The aim is to identify, among 14 crystals of two elements, a crystal whose mean nearest-neighbour distance is 1.6158 Å within 0.0500 Å. Calculations with SevenNet-l3i5 in SevenNet 0.13.0 are performed on one candidate at a time.

The candidates and their known values of the mean atomic mass are presented in the following table.

<table>
<tr><th>candidate</th><th>mean atomic mass (u)</th></tr>
<tr><td>CdSe (zinc blende)</td><td>95.69</td></tr>
<tr><td>CuRu2 (P4/mmm)</td><td>88.56</td></tr>
<tr><td>AuPt (CsCl type)</td><td>196.03</td></tr>
<tr><td>GeSn (Imm2)</td><td>95.67</td></tr>
<tr><td>Ge3Sn (R3m)</td><td>84.15</td></tr>
<tr><td>SiO2 (P6_422)</td><td>20.03</td></tr>
<tr><td>Mn3Ga (I4/mmm)</td><td>58.63</td></tr>
<tr><td>GeO2 (P3_121)</td><td>34.88</td></tr>
<tr><td>Nb5Se4 (I4/m)</td><td>86.71</td></tr>
<tr><td>CoSi2 (P6/mmm)</td><td>38.37</td></tr>
<tr><td>Co5Rh (C2/m)</td><td>66.26</td></tr>
<tr><td>SiC3 (R3m)</td><td>16.03</td></tr>
<tr><td>AuPd (P4/nmm)</td><td>151.69</td></tr>
<tr><td>InC (rock salt)</td><td>63.42</td></tr>
</table>

For crystals of two elements, the mean atomic mass and the mean nearest-neighbour distance have been found to rise together in most cases, which informs the selection of the next candidate. Starting with CoSi2, the calculated mean nearest-neighbour distance amounts to 2.3679 Å. As the result is too high, SiC3 is chosen next, its mean atomic mass of 16.03 u being lower. It produces 1.6487 Å. Accordingly, this is the crystal sought, and no further candidates need to be examined.